Setting the biaxial strain in the (100) plane to match a wanted mean nearest-neighbour distance for BeO (P4_2/mnm)

At what biaxial strain in the (100) plane does BeO (P4_2/mnm) reach a mean nearest-neighbour distance of 1.6239 Å, to within 0.0020 Å? To find out, we run HSE06 calculations in VASP 6.6.1 at several settings. Only the following settings are available for runs: 0, +1, +2 and +3 %.

Running at +2 % first, we obtain 1.6331 Å. The result so far is too high. Since stretching a crystal usually moves its atoms apart, the next run moves to 0 %, which gives 1.6128 Å.

A straight line through the last two runs reaches the target at about +1.1 %. The nearest available setting is +1 %, which gives 1.6227 Å. Since the value is within the tolerance, the workflow stops at this point.